At what biaxial strain in the (010) plane does MgAl2O4 (Imma) have a mean nearest-neighbour distance of 1.824 Å, within 0.002 Å? Calculations with rigid-ion Morse in LAMMPS answer this. Of all possible settings, only -1.2, 0, +1.2 and +2.4 % are covered by calculations.

The search begins at -1.2 %, with a result of 1.804 Å. So far the result is too low, and stretching a crystal usually moves its atoms apart. The search therefore moves to +1.2 %, which gives 1.825 Å. With that, the result lies within the tolerance, and the search stops after two runs. An exact value of 1.824 Å corresponds, by interpolation, to about +1.09 %.